# Finding the strain along [001] under uniaxial stress that gives CuAg (P2_1/m) a chosen volume per atom

In this part I wanted to find out at which strain along [001] under uniaxial stress the volume per atom of CuAg (P2_1/m) reaches 14.058 Å³, within 0.004 Å³. To answer this I ran calculations with PBEsol in VASP 6.6.1. The settings available to me were -1.5, -0.75, 0, +0.75 and +1.5 %, and no others.

My first run, at 0 %, gave 14.069 Å³. The value so far was too high. Since stretching a crystal usually gives it more volume, I moved to -0.75 %, which gave 14.049 Å³. My search ended without a suitable setting. The target of 14.058 Å³ falls between the results of -0.75 % and 0 %, and since these are neighbours, there is nothing in between to try. The closest result is 14.049 Å³, for -0.75 %. Interpolating linearly, I would expect the target at about -0.41 %.